Calculations with VASP 6.6.1, using PBE, are employed to determine the thickness of a film with (001) faces at which the work function of ScP (rock salt) equals 4.378 eV to within 0.008 eV. Calculations are, however, available only at 8, 10.6, 13.3 and 15.9 Å, so the answer must be drawn from these settings alone.

Starting at 13.3 Å, one obtains 4.396 eV. As the value is above the target and the direction is not yet known, a second point is taken at 8 Å, giving 4.175 eV. The target lies between the results at 8 Å and 13.3 Å, so the next run is at 10.6 Å, between the two. It gives 4.377 eV. As this is within the tolerance of the target, the search is complete, having required three runs in all.

For reference, every run is gathered in the following table, arranged in the order in which it was made.

```
thickness (Å)  work function (eV)
13.3                        4.396
8                           4.175
10.6                        4.377
```